The search covers 10 crystals of four elements, looking for one with an effective hole mass of 1.0 mₑ, within 0.1 mₑ. Each candidate is calculated separately with LDA in VASP 6.6.1. Earlier calculations give the band gap of each candidate, as listed below.

```
candidate,structure,band gap (eV)
ZnCu2SiS4,I-42m,1.329
Al2Ga3As3P2,Cm,1.287
ZnCdHgS3,Imm2,0.565
Mg2Zn3CdSe6,P31m,1.334
Mg3Cd4HgSe8,Pm,0.721
YScInN3,C2/m,0.888
AlGaInAs3,Cm,0.578
Zn4CdGeO6,R3,1.963
TaNbH2O6,R-3,2.092
NaLiTa2O6,Cmmm,2.274
```

Within crystals of four elements, earlier results link a larger band gap to a larger effective hole mass in most cases. That link steers the choice.

The first candidate is AlGaInAs3, with an effective hole mass of 0.1 mₑ. Since the result is too low, the search turns to Zn4CdGeO6, whose band gap is larger at 1.963 eV. Its result is 1.0 mₑ. This crystal meets the target, and the search stops here.